For Fe3Co3Si2 (R3m), the biaxial strain in the (0001) plane was sought at which the mean nearest-neighbour distance equalled 2.334 Å to within 0.004 Å. The mean nearest-neighbour distance was calculated with PBEsol using VASP 6.6.1. The calculations were restricted to -4.5, -3, -1.5 and 0 %, and no other settings were available.

The first run, at 0 %, gave 2.392 Å. The current value was too high, and because stretching a crystal usually moves its atoms apart, the search turned to the side this implied. At −3 % the result was 2.333 Å. The value was within the tolerance, so the search concluded after two runs.